**Which of the crystals that contain hafnium has the wanted formation energy**

A formation energy of −0.606 eV/atom, to within 0.100 eV/atom, is wanted from among 10 crystals that contain hafnium. The formation energy is worked out in MACE 0.3.16 with MACE-MPA-0, one crystal at a time.

Earlier calculations give the mean nearest-neighbour distance of each candidate, as listed below.

```
candidate,mean nearest-neighbour distance (Å)
Hf5NbC3N3 (P3m1),2.27
HfTa2NbCo6Ge2 (P3m1),2.50
KLaHf2O6 (C2/m),2.10
ZrHfSi2O8 (P1),1.71
Hf2TiNbO8 (P-4m2),2.01
ZrHfGe2O8 (Amm2),1.95
HfMoSi4 (P4/mmm),2.60
HfSnO4 (I-4),1.94
HfTa3C4 (Pm-3m),2.25
HfZnCu2Se4 (I-4),2.47
```

For crystals that contain hafnium, earlier results link a larger mean nearest-neighbour distance with a higher formation energy in most cases. That trend steers the choice of candidate.

For HfTa2NbCo6Ge2, the first candidate, the formation energy is −0.375 eV/atom. Since the value is too high, HfZnCu2Se4 is chosen for its smaller mean nearest-neighbour distance of 2.47 Å. Its result is −0.611 eV/atom. The crystal matches the target of −0.606 eV/atom, so no further crystals need checking.